Which of 10 sheets that contain molybdenum has an electron affinity of 3.8 eV, within 0.1 eV? The search answers this by calculating one candidate at a time with r2SCAN in VASP. Earlier calculations give the mean nearest-neighbour distance for every candidate. They are listed below.

| candidate | mean nearest-neighbour distance (Å) |
|---|---|
| W2MoS6 | 2.4076 |
| CdMoTeO6 | 1.8638 |
| Mo2SeS3 | 2.4238 |
| W2MoTe4Se2 | 2.6403 |
| Mo2TeSe3 | 2.5629 |
| W2MoSe2S4 | 2.4313 |
| Mo2TeSe2S | 2.4994 |
| ReMoS4 | 2.3850 |
| CuMoTeO6 | 1.8493 |
| W2MoTe2Se2S2 | 2.5010 |

Among sheets that contain molybdenum, a larger mean nearest-neighbour distance mostly goes with a smaller electron affinity. The search uses this to pick candidates.

1. Candidate 1 is CdMoTeO6, with an electron affinity of 4.7 eV.
2. This is above the target. The next crystal is ReMoS4, whose mean nearest-neighbour distance of 2.3850 Å is larger. It gives 4.4 eV.
3. The result is too high. So the search turns to a larger mean nearest-neighbour distance. The choice is Mo2TeSe3, at 2.5629 Å. Its result is 4.0 eV.
4. This result is too high. A crystal with a larger mean nearest-neighbour distance is therefore next. This is W2MoTe4Se2, with a mean nearest-neighbour distance of 2.6403 Å. It gives 3.8 eV.

This is within the tolerance. This crystal is the one sought.